The film height of Bi2TeSe2 (single layer) depends on the biaxial strain in its plane. Runs with PBE in GPAW 26.7.0 are used to find where it comes to 7.256 Å, within 0.010 Å. Runs can only be done at -1.5, -0.75, 0, +0.75 and +1.5 %. Nothing in between is available.

The first run, at 0 %, gives 7.307 Å. Too high so far, and one run alone gives no direction. At +1.5 %, the second run yields 7.191 Å.

A straight line through the two latest runs crosses the target at about +0.66 %. The run at +0.75 %, nearest to this, gives 7.249 Å. The target of 7.256 Å is met within the tolerance, and the search finishes after three runs.